**Tuning the mean nearest-neighbour distance of HfNbN2 (P-6m2) by pressure**

Task: find the pressure at which HfNbN2 (P-6m2) has a mean nearest-neighbour distance of 2.1936 Å (tolerance 0.0020 Å). Calculations are run with PET-MAD-S 1.6 in UPET. Calculations can be carried out at 0, 5, 10 and 15 GPa and at no other settings.

A first run at 0 GPa gives 2.2274 Å. The value so far is too high. Since pressure usually brings the atoms closer together, the next setting was taken on the side this indicates: 5 GPa, which gave 2.2129 Å. The last two runs, joined by a straight line, put the target near 11.7 GPa. At 10 GPa, the nearest available setting, 2.2001 Å is obtained. Since the last step fell short, the setting is moved on to 15 GPa, which gives 2.1883 Å. Neither 10 GPa nor 15 GPa gives a result within the tolerance, although the target of 2.1936 Å lies between their results and no setting exists between the two. Closest result: 2.1883 Å, for 15 GPa. The target would be reached at about 12.8 GPa on a straight line between the two results.